### Dependence of the band gap of WSeS (P-3m1) on number of layers

The question addressed here is at which number of layers the band gap of WSeS (P-3m1) reaches 1.702 eV, within 0.040 eV. It is answered by LDA calculations in FLEUR MaX-R8.1. The calculations were performed on structures relaxed beforehand with r2SCAN+D3(BJ). Calculations can be carried out only at 1, 2, 3 and 4 layers.

At 2 layers, the first calculation yields 1.113 eV. The first result lies below the target, but the direction in which to proceed cannot be inferred from one run. At 3 layers, the value is 0.937 eV.

Since the last step went the wrong way, the setting is moved to the opposite side, to 1 layer, where the value is 1.712 eV. Since this is within the tolerance, the search terminates here, having required three runs.